At which thickness of a film with (10-10) faces does the electron affinity of Sr2MgH6 (P-3m1) equal 0.708 eV, within 0.004 eV? Calculations with PBE0@PBE in GPAW settle it. Relaxation of the structures was done first, with PBEsol. The search is limited to 4.7, 9.4, 14.1 and 18.7 Å. Runs cannot be made at any other setting.

The first run is at 18.7 Å. It gives 0.698 eV.

Run one sat at the edge of the available settings. It came out too low. The remaining candidates all lie on one side. Next is 14.1 Å. Its value is 0.707 eV. The result meets the target of 0.708 eV within the tolerance. The search stops after two runs.